We calculate the defect formation energy of 15 point defects in crystals that contain molybdenum one by one with PET-OMat-S+D3(BJ) in UPET until one lands within 0.2 eV of 4.6 eV. Earlier calculations give the maximum shift of a host atom of each candidate, as listed below.

```
candidate   crystal structure                                                      defect  max. shift of a host atom (Å)
WMo3Se8                 P-6m2            W-on-Mo antisite (site 1 of 2), cell of 48 atoms                           0.01
W3MoSe7S                 P3m1            Se-on-W antisite (site 2 of 3), cell of 36 atoms                           0.17
Mo3TeSeS4                  Cm            Se-on-S antisite (site 2 of 4), cell of 27 atoms                           0.03
Mo2Se3S                  Imm2         Mo vacancy (next to 2 S and 4 Se), cell of 23 atoms                           0.10
Mo4Se7S                  P3m1                  Mo vacancy (site 1 of 4), cell of 35 atoms                           0.19
Mo2TeSeS2                P3m1  Se-on-Mo antisite (next to 3 S and 3 Te), cell of 24 atoms                           0.19
Mo4TeSe4S3                 Pm           Te-on-Se antisite (site 1 of 4), cell of 24 atoms                           0.05
Mo4SeS7                    Pm                  Mo vacancy (site 2 of 4), cell of 23 atoms                           0.18
WMoTe2Se2                P3m1                                Mo vacancy, cell of 23 atoms                           0.16
W2Mo3Se7S3                 Cm          W vacancy (next to 2 S and 4 Se), cell of 29 atoms                           0.26
W3MoSe3S5                  Cm                   S vacancy (site 3 of 5), cell of 23 atoms                           0.05
Mo2SeS3                  P3m1                            S interstitial, cell of 25 atoms                           1.00
W2Mo2Se3S5               P3m1            Se-on-S antisite (site 3 of 5), cell of 36 atoms                           0.05
MoSe2                P6_3/mmc                                Mo vacancy, cell of 23 atoms                           0.05
Mo2TeS3                  P3m1   S-on-Mo antisite (next to 3 S and 3 Te), cell of 24 atoms                           0.11
```

Among point defects in crystals that contain molybdenum, those with a larger maximum shift of a host atom mostly have a higher defect formation energy, according to earlier results. We use this to choose the next candidate. The search begins with the Te-on-Se antisite in Mo4TeSe4S3. Its defect formation energy comes out at 0.8 eV. The value undershoots, so we select the W vacancy in W2Mo3Se7S3, whose maximum shift of a host atom of 0.26 Å is larger. This gives 4.8 eV. This crystal satisfies the target of 4.6 eV within the tolerance, and the search closes after two runs.